Target for this search: a density of 3.8 g/cm³, within 0.3 g/cm³, among 14 crystals of space group R3m. The candidates are calculated one by one with PBE in CP2K.

The mean atomic mass of each candidate, known beforehand, is given in the table below.

| candidate | mean atomic mass (u) |
|---|---|
| Si5C2 | 23 |
| ZrTiPb2O6 | 65 |
| TaNbC2 | 74 |
| Ca3AsPO8 | 27 |
| Sb2AsP | 87 |
| ZnGeN2 | 42 |
| Zn7Se3S4 | 59 |
| TiWSiC | 68 |
| Al2BiP | 73 |
| TaNbV3Mn | 80 |
| Si3Ge3Sn2C2 | 56 |
| Ta2V2SiC3 | 66 |
| NaSbSeS | 64 |
| Si3C | 24 |

Earlier results for crystals of space group R3m show that those with a higher mean atomic mass mostly have a higher density. This trend guides the choice of candidates here.

Starting with ZrTiPb2O6, the result was 7.7 g/cm³. The value lies above the target. The next calculation was for Ca3AsPO8, which has a lower mean atomic mass (27 u), and the result was 3.6 g/cm³. This identifies the crystal in question, and no further candidates were examined.